The task is to find the biaxial strain in the (0001) plane that gives AlNi (R-3m) a mean nearest-neighbour distance of 2.4897 Å, to within 0.0007 Å. The mean nearest-neighbour distance is calculated with PBEsol in VASP. Runs are possible at 0, +1.5, +3 and +4.5 % and at no other setting.

The first run, at 0 %, gives 2.4815 Å. The current value is too low. Since stretching a crystal usually moves its atoms apart, the setting should move accordingly. The next run uses +3 %. Its value is 2.4878 Å. By a linear estimate, the target lies at about +3.9 %. The closest setting we can use is +4.5 %, which gives 2.4912 Å. The search therefore finds no suitable setting. The target of 2.4897 Å lies between the results of the adjacent settings +3 % and +4.5 %. Both lie outside the tolerance. The closer one is +4.5 %, which yields 2.4912 Å. Interpolating linearly between the two gives about +3.8 %.